The goal is a crystal with an effective hole mass of 0.103 mₑ, within 0.010 mₑ. The candidates are 12 crystals that contain selenium. We compute them one after another with PBEsol+D3 in GPAW. Structural relaxation preceded these calculations and used r2SCAN+D3(BJ). Known values of the minimum direct gap, from earlier calculations, are listed for each candidate in the table.

| candidate | structure | minimum direct gap (eV) |
|---|---|---|
| InSe | P-6m2 | 0.302 |
| Al2TeSe | P-6m2 | 1.075 |
| H16Se2C11 | P-1 | 1.490 |
| GeSn2Se6 | P-31m | 0.697 |
| GaSe | P-6m2 | 0.885 |
| Ga4Se3S | P3m1 | 0.888 |
| AlSe | P-6m2 | 1.951 |
| BiSbTeSe2 | R3m | 0.512 |
| Al4Se3S | P3m1 | 2.024 |
| Ga4Se3S | Cm | 1.052 |
| In4SeS3 | P1 | 1.456 |
| Ga4In4Se7S | P3m1 | 0.468 |

Earlier results for crystals that contain selenium show that a larger minimum direct gap mostly goes with a larger effective hole mass. This trend guides the choice of candidates. The search begins with H16Se2C11. Its effective hole mass is 1.613 mₑ. This exceeds the target. The next candidate has a smaller minimum direct gap. We choose InSe, with 0.302 eV, which yields 0.108 mₑ. This lies within the tolerance, so this crystal is the one looked for.